A crystal with a target band gap among crystals of space group P-62m that contain sulfur

Here 8 crystals of space group P-62m that contain sulfur are screened for a band gap of 1.9 eV, within 0.1 eV. The band gap of each candidate is computed separately with r2SCAN in VASP.

Earlier calculations give the volume per atom of every candidate. These values are collected in the table below.

| candidate | volume per atom (Å³) |
|---|---|
| V3Ag2TeS6 | 17.7 |
| K5LiS3 | 31.4 |
| V3Cu2TeS6 | 16.7 |
| KS | 30.5 |
| CsKS2 | 35.8 |
| K5AgS3 | 32.7 |
| Ta9Co2S6 | 17.8 |
| V3Au2TeS6 | 17.4 |

For crystals of space group P-62m that contain sulfur, earlier results link volume per atom and band gap. Those with a larger volume per atom mostly have a larger band gap. This relation guides the choice. The first candidate, Ta9Co2S6, gives 0.0 eV. Being below the target, this calls for a candidate with a larger volume per atom. K5AgS3, at 32.7 Å³, gives 1.5 eV. A result that is too low calls for a larger volume per atom. The candidate CsKS2 has 35.8 Å³. It yields 1.9 eV. The target was 1.9 eV, and this result lies within the tolerance. This crystal is therefore the one that was sought.